# Density of MnCuP (P4/nmm) as a function of strain along [100] under uniaxial stress

We want the strain along [100] under uniaxial stress at which MnCuP (P4/nmm) has a density of 6.66 g/cm³, to within 0.01 g/cm³. The runs below use PBE in VASP. Keep in mind that the calculations are available at -2.4, -1.2, 0, +1.2 and +2.4 % and at no other settings.

We start at 0 %. This gives 6.61 g/cm³. The current value is too low, and stretching a crystal usually lowers its density. This points to -2.4 % as the next setting. The run gives 6.69 g/cm³. Drawing a straight line through the last two results, the target falls at about -1.5 %. The nearest setting we can use is -1.2 %. It gives 6.66 g/cm³. This is acceptably close to the target of 6.66 g/cm³, so the search is complete.

All of the runs discussed so far are summarised below, in the order in which they were performed.

| strain (%) | density (g/cm³) |
|---|---|
| 0 | 6.61 |
| -2.4 | 6.69 |
| -1.2 | 6.66 |